**Selecting among crystals that contain tin by band gap**

We seek, among 10 crystals that contain tin, a crystal whose band gap equals 2.086 eV to within 0.070 eV, calculating the band gap of each candidate in turn with GPAW using HSE06@PBE. All crystals were first relaxed at the rev-vdW-DF2 level, and these structures were then used throughout.

The following table records the mean atomic mass, already known for every candidate.

```
candidate	structure	mean atomic mass (u)
CaSnO2	P4mm	47.7
HfSnS4	P-3m1	70.9
Sn3PbO4	Cm	78.4
SnPb3O4	Pmm2	100.5
Zn2SnTe3	P3m1	105.4
Sn2Pb2Te3Se	Pm	139.2
CaSnI2F2	P4mm	75.1
CdSnCl4	C2/m	62.2
Sn2PbO3	Pmmn	82.1
ZnSn5O6	P4mm	62.9
```

For crystals that contain tin, earlier results show that the mean atomic mass and the band gap mostly move in opposite directions, with a higher mean atomic mass usually coinciding with a smaller band gap, and the search made use of this.

The first candidate is Sn2PbO3, whose band gap comes out as 1.063 eV.

As the result falls short of the target, the search turns to a crystal with a lower mean atomic mass, namely CaSnO2 (47.7 u), and obtains 2.260 eV.

A straight line through the last two results puts the target at a mean atomic mass of about 52.7 u. Of the remaining candidates, CdSnCl4 comes nearest with 62.2 u, and it gives 3.761 eV.

Contrary to the guiding rule, the result for CdSnCl4 lies further from the target, so factors other than the mean atomic mass also play a part. Because the last value is too high, CaSnI2F2 is chosen next for its higher mean atomic mass of 75.1 u, yielding 2.862 eV.

A straight line through the last two points indicates a mean atomic mass of about 86.2 u, and Sn3PbO4, whose mean atomic mass of 78.4 u is the nearest among the rest, returns 2.133 eV.

This crystal is therefore the one that was sought, and the search ended there.